# Selecting a crystal with a target band gap from crystals of space group I-42d

To identify a crystal with a band gap of 7.10 eV (tolerance 0.10 eV) among 10 crystals of space group I-42d, HLE17 calculations were run in VASP for one candidate at a time. These calculations were performed on structures previously relaxed with HSE06. The following table gives the mean atomic mass of each candidate, which was available beforehand.

| candidate | mean atomic mass (u) |
|---|---|
| CdGeP2 | 61.75 |
| ScAgS2 | 54.24 |
| InAgS2 | 71.70 |
| ZnSiAs2 | 60.83 |
| MgSiAs2 | 50.56 |
| SiO2 | 20.03 |
| SnO2 | 50.24 |
| GeS2 | 45.58 |
| GeO2 | 34.88 |
| ZnSiP2 | 38.85 |

The choice was guided by earlier results for crystals of space group I-42d, in which a higher mean atomic mass mostly went with a smaller band gap.

The first candidate was SnO2, for which the band gap came out as 3.09 eV. The value was below the target. A crystal with a lower mean atomic mass, SiO2 at 20.03 u, was calculated next and yielded 7.14 eV. With this result, the crystal that was looked for had been found.